Calculations with PBEsol in GPAW were made to find at which strain along [11-20] under uniaxial stress the volume per atom of AlBN2 (P3m1) would come to 8.218 Å³, with a tolerance of 0.008 Å³. Only the settings -3, -2, -1 and 0 % were open to calculation.

At 0 %, the first calculation yielded 8.240 Å³. The value obtained so far was too high. Since stretching a crystal usually gives it more volume, the next run used −1 %, which gave 8.198 Å³. No setting met the tolerance. The target of 8.218 Å³ fell between the results for the adjacent settings −1 % and 0 %, of which −1 % came closer with 8.198 Å³. Linear interpolation placed the target at about −0.5 %.